# What biaxial strain in the (0001) plane gives AlIn3O6 (R3) the wanted strain normal to the plane

I want the biaxial strain in the (0001) plane at which AlIn3O6 (R3) has a strain normal to the plane of 0.7 %, to within 0.1 %. The runs are PET-OMat-S calculations in UPET. I can only run the calculations at -1.6, -0.8, +0.8 and +1.6 %.

I start at -1.6 %, which gives 1.5 %. The last result is too high, and a crystal that is stretched in a plane usually gets thinner across it. I therefore chose -0.8 % as the next setting. Result: 0.7 %. This is close enough to 0.7 %, and the search ends.